Locating a given density among crystals of space group Pnma

This record addresses the following question: which of 9 crystals of space group Pnma has a density of 4.8 g/cm³, within 0.1 g/cm³? The density is calculated for one candidate at a time with PET-MAD-S 1.6+D3(BJ) in UPET 0.3.1. Listed below is the mean atomic mass of each candidate, which is known beforehand.

```
candidate  mean atomic mass (u)
SbSCl                     63.09
SrF2                      41.87
BiSCl                     92.16
SbSBr                     77.91
LaYO3                     55.16
Ca2Ge                     50.93
BiSBr                    106.98
SbSI                      93.57
Sb2Te3                   125.26
```

In earlier results for crystals of space group Pnma, the density was mostly higher when the mean atomic mass was higher. This tendency is used to select among the candidates.

1. The first candidate is Sb2Te3, with a density of 6.2 g/cm³.
2. As the result exceeds the target, the next candidate should have a lower mean atomic mass. BiSCl, with 92.16 u, yields 5.9 g/cm³.
3. The value is above the target. Next comes a crystal with a lower mean atomic mass: SbSCl, at 63.09 u. Its result is 4.1 g/cm³.
4. The straight line through the two most recent results reaches the target at a mean atomic mass of about 74.39 u. SbSBr, whose mean atomic mass of 77.91 u is nearest, yields 4.8 g/cm³.

This value lies within the tolerance, which identifies the crystal sought. The search stops after four runs.